# A beginner's guide to choosing among crystals that contain oxygen by mean nearest-neighbour distance

Here we search 14 crystals that contain oxygen for one with a mean nearest-neighbour distance of 2.1548 Å, with a tolerance of 0.0200 Å. Each step is a PBEsol+U calculation in VASP for a single candidate. Here is the mean atomic mass of each candidate, known before the search begins.

\begin{tabular}{lrr}
\hline
candidate & structure & mean atomic mass (u) \\
\hline
BaSnO3 & cubic perovskite & 60.8 \\
Be3CdO4 & I-42m & 25.4 \\
NaLaO2 & I4\_1/amd & 48.5 \\
LuAl2BiO6 & P4/mmm & 53.4 \\
ScAlBi2O6 & P4/mmm & 58.6 \\
Mg3Cd2O5 & I4/mmm & 37.8 \\
ZrHfN2O & I4mm & 62.7 \\
CeCu2BiSe2O2 & P4mm & 83.3 \\
MnPbO3 & P6\_3/mmc & 62.0 \\
HfSi2SnO8 & Immm & 40.1 \\
CaY2CrO6 & R-3 & 36.6 \\
CrPbO3 & cubic perovskite & 61.4 \\
Ba3ZnP2O & P4/mmm & 79.3 \\
SrHfO3 & I4/mcm & 62.8 \\
\hline
\end{tabular}

Earlier results tell us something helpful about crystals that contain oxygen: those with a higher mean atomic mass mostly have a larger mean nearest-neighbour distance. We let this guide the search. Our first calculation is for CeCu2BiSe2O2, with a result of 2.4007 Å. The result is above the target. Following the rule of thumb, we move to a lower mean atomic mass and choose SrHfO3 (62.8 u), which gives 2.1702 Å. We are now close enough to the target of 2.1548 Å, and this crystal is the one we wanted.